We look for a crystal among 8 crystals of the NiAs type with a maximum zone-centre phonon frequency without LO shift of 218 cm⁻¹, to within 8 cm⁻¹. Each candidate is calculated separately, using LDA in the unnamed plane-wave code. The following table gives the volume per atom for each candidate, as obtained in earlier calculations.

```
candidate	volume per atom (Å³)
NbTe	20.5
TiS	13.9
PdGe	16.2
NbS	14.9
NbSe	17.0
SiGe	17.2
GeSn	23.0
AlN	8.2
```

Among crystals of the NiAs type, a larger volume per atom has mostly gone with a lower maximum zone-centre phonon frequency without LO shift in earlier results, and the search uses this to choose the next candidate.

The search begins with NbSe, whose maximum zone-centre phonon frequency without LO shift is 248 cm⁻¹.

Since the value is too high, we pick SiGe, whose volume per atom is larger at 17.2 Å³. The calculation gives 265 cm⁻¹.

With SiGe, the value moved away from the target instead of toward it. The volume per atom alone does not decide the outcome, and we continue. Since the value is too high, we pick NbTe, whose volume per atom is larger at 20.5 Å³. The calculation gives 216 cm⁻¹.

Its result is within the tolerance, so the search stops here with this crystal as the answer.